The target was a mean nearest-neighbour distance of 2.296 Å for MnS2 (Pnnm), within 0.002 Å, reached by varying the biaxial strain in the (001) plane. The calculations used PBE in Quantum ESPRESSO. Runs were possible only at 0, +1.5, +3 and +4.5 %.

At 0 %, the first run gave 2.248 Å. The last value came out too low. As stretching a crystal usually moves its atoms apart, the appropriate side was clear, and +1.5 % produced 2.279 Å. A linear estimate from the last two runs put the target near +2.3 %. The run at +3 %, the closest setting available, gave 2.296 Å. This was within the tolerance, and the search for 2.296 Å ended after three runs.